The density of states near the Fermi level of crystals that contain titanium and a search for a chosen value

We are looking for a crystal among 14 crystals that contain titanium whose density of states near the Fermi level is 0.705 states/eV per atom to within 0.040 states/eV per atom. The density of states near the Fermi level is calculated for one candidate after another, using PBEsol in VASP.

The table below lists the mean nearest-neighbour distance for each candidate, taken from earlier calculations.

```
candidate   structure  mean nearest-neighbour distance (Å)
Ti2Sn        P6_3/mmc                                 2.73
Ti3CrN4         P-6m2                                 2.08
ZrTiN2           Pmmn                                 2.15
TiTa2           P-3m1                                 2.79
Zr2TiN       P6_3/mmc                                 2.45
TiTaMo2        P4/mmm                                 2.74
Hf4TiN5        I4/mmm                                 2.19
Ti2W3CN4         P3m1                                 2.14
TiInAu2       Heusler                                 2.84
TiTaPb2O6      P4/mmm                                 2.13
TiTaSn2O6        Pmm2                                 2.03
TiVGe2           Cmmm                                 2.54
TiCuW          P4/nmm                                 2.62
TiPtRu2Si4         Pm                                 2.42
```

Among crystals that contain titanium, earlier results show that the density of states near the Fermi level is mostly higher when the mean nearest-neighbour distance is larger. This guided which candidate we tried.

Our first choice is TiTaMo2, with a calculated density of states near the Fermi level of 1.208 states/eV per atom.

That lies above the target, so we move to TiPtRu2Si4, which has a smaller mean nearest-neighbour distance of 2.42 Å. The calculation gives 0.310 states/eV per atom.

A straight line through the last two results puts the target at a mean nearest-neighbour distance of about 2.56 Å. Of the candidates left, TiVGe2 comes nearest, with 2.54 Å, and it gives 0.692 states/eV per atom.

So this is the crystal that was sought, and the search ends at this point.